Question: which of 10 crystals that contain germanium has an effective hole mass of 1.43 mₑ, within 0.09 mₑ? The effective hole mass is calculated one candidate at a time with PBEsol in GPAW 26.7.0. The table lists the band gap of each candidate, taken from earlier calculations.

| candidate | band gap (eV) |
|---|---|
| HfGeO4 (I4_1/amd) | 4.01 |
| CsGeBr3 (R3m) | 0.41 |
| MgAg2GeSe4 (I-4) | 0.40 |
| Hf2GeO6 (P-3m1) | 2.14 |
| Zn2GeO3 (P6_3mc) | 0.76 |
| SiGe (P2_1/m) | 0.40 |
| Na3AlGeSe (Ima2) | 0.38 |
| Hf4SiGeSn2O16 (P-4m2) | 3.21 |
| Si7GeC8 (F-43m) | 1.33 |
| ZrSi2GeO8 (C2/m) | 2.99 |

For crystals that contain germanium, earlier results link band gap and effective hole mass: where the band gap is larger, the effective hole mass is mostly larger as well. This sets the order of the search.

The first candidate is MgAg2GeSe4. Its effective hole mass comes out as 0.18 mₑ. The result is too low. Moving to a larger band gap, Hf2GeO6 at 2.14 eV gives 0.97 mₑ. From the last two results on a straight line, the target lies at about 3.15 eV in band gap. The run on Hf4SiGeSn2O16 (3.21 eV) gives 1.47 mₑ. The result is close enough to 1.43 mₑ, and the search ends with this crystal.